At what strain along [100] under uniaxial stress does the mean nearest-neighbour distance of CsSnI2Br (P4/mmm) come to 3.2600 Å? A result within 0.0008 Å is accepted, and each run is made with PET-MAD-S 1.6 in UPET 0.3.1. Only a limited set of settings is available for the calculations, namely -1.5, -0.75, 0, +0.75 and +1.5 %.

A starting value of 3.2555 Å is obtained at 0 %.

It is known that stretching a crystal usually moves its atoms apart. With the current value too low, the setting is therefore moved to +0.75 %, and 3.2579 Å is obtained.

If the last two points are joined by a straight line, the target is met at roughly +1.41 %. At +1.5 %, the nearest setting that can be used, the result is 3.2604 Å.

This value is accepted, as it lies within the tolerance of the target.